Goal: a formation energy of −0.7616 eV/atom, with a tolerance of 0.0300 eV/atom. Candidates: 11 crystals of space group Cm that contain silicon. Method: PET-OMat-S in UPET, one crystal per run. Known from earlier calculations, the mean nearest-neighbour distance values of the candidates are as follows.

| candidate | mean nearest-neighbour distance (Å) |
|---|---|
| Si9Ge | 2.3699 |
| Si21GeSn2 | 2.3851 |
| Al8Si3C3 | 2.1522 |
| Ni5Pd3Si8 | 2.3331 |
| Si9SnC2 | 2.0982 |
| Hf2CoPt3Si4 | 2.4354 |
| Co3SiSn3 | 2.4176 |
| NiPt3Si4 | 2.3760 |
| SiGe8Sn | 2.4848 |
| Si7Ge2SnC2 | 2.1273 |
| NbVW2Si5 | 2.6380 |

In earlier results on crystals of space group Cm that contain silicon, mean nearest-neighbour distances and formation energies mostly move in opposite directions: a larger mean nearest-neighbour distance, a lower formation energy. That guides the choice. First up: NiPt3Si4. Result: −0.6157 eV/atom. Too high. A crystal with a larger mean nearest-neighbour distance comes next: Hf2CoPt3Si4, at 2.4354 Å. It gives −0.7580 eV/atom. Done in two runs: this crystal is the one that was looked for.